Selecting from crystals of space group P3m1 by volume per atom

Which of 14 crystals of space group P3m1 has a volume per atom of 25.338 Å³, within 0.400 Å³? We compute the volume per atom one candidate at a time with PBE+D3(BJ) in VASP 6.6.1. Each candidate with its known mean atomic mass:

| candidate | mean atomic mass (u) |
|---|---|
| BiSb5Se6 | 107.6 |
| BiSb5S6 | 84.2 |
| TaWMo2Se8 | 99.0 |
| ZrPt2Te5Se | 133.2 |
| Ta2Nb2Te3Se5 | 110.4 |
| SiPbP2 | 74.3 |
| PtTeS | 118.2 |
| VPtSe3S | 85.8 |
| BiSb5Te6 | 131.9 |
| Nb2ReWS8 | 67.7 |
| HfVPtTe6 | 132.2 |
| VAsF | 48.3 |
| As2PBr | 65.2 |
| Ta2Te3S | 129.5 |

Earlier results show that, for crystals of space group P3m1, the volume per atom is mostly larger when the mean atomic mass is higher. This guides which candidate comes next. The first candidate is VAsF, with a volume per atom of 14.125 Å³. Too low. Next is PtTeS, with the higher mean atomic mass of 118.2 u, giving 20.108 Å³. Since the value is too low, we pick ZrPt2Te5Se with its higher mean atomic mass (133.2 u) and obtain 25.251 Å³. That is within tolerance. This crystal is the one looked for, and the search ends.